Which of 13 films with (100) faces that contain arsenic has an ionisation energy of 5.19 eV, within 0.03 eV, is determined by calculating the ionisation energy of one candidate at a time with HSE06 in VASP. The crystal structures had been relaxed beforehand with PBE.

Values of band gap for the candidates, as obtained in earlier calculations, are collected below.

```
candidate        crystal structure                    film  band gap (eV)
Ga4InAs5(100)                 Imm2                   8.3 Å            1.7
Ga2InAs3(100)                I-4m2                  10.4 Å            1.4
In2AsP(100)                 Pmn2_1                   8.6 Å            1.6
In3SbAsP(100)                 Imm2                  11.1 Å            1.0
Al5AsP3N(100)                    –   8 Å, N at the surface            2.0
K2PdAs2(100)                  Cmcm                   6.6 Å            1.3
Al5SbAsP3(100)                   –  8 Å, Sb at the surface            1.9
Al5AsP4(100)                   I-4                  13.2 Å            1.0
Ga3SbAs2(100)                I-4m2                   8.4 Å            1.3
GaAlAs2(100)                Pmn2_1                   8.1 Å            2.2
In3AsP2(100)                 I-4m2                   8.5 Å            1.7
Ga3Sb2As(100)                 Imm2                   4.3 Å            1.8
AlGa2SbAs2(100)              I-4m2                   8.4 Å            1.5
```

Within films with (100) faces that contain arsenic, earlier results associate a larger band gap mostly with a higher ionisation energy, which guides the choice.

Al5AsP3N(100) is calculated first. Its ionisation energy is 5.66 eV. As the result lies above the target, Ga3Sb2As(100) is chosen next for its smaller band gap of 1.8 eV. It yields 5.39 eV. The result is too high. The next candidate therefore has a smaller band gap: Ga4InAs5(100), at 1.7 eV, which gives 5.38 eV. With the value too high, the next choice is In2AsP(100), whose band gap of 1.6 eV is smaller. The calculation gives 5.48 eV. For In2AsP(100), the result departs from the target instead of approaching it. This indicates that the band gap does not account for everything. The search continues nonetheless. Since the value exceeds the target, the search moves to a smaller band gap and takes AlGa2SbAs2(100) (1.5 eV). Its result is 5.21 eV. The value is within the tolerance of the target, so this is the crystal that was looked for, and five runs were needed.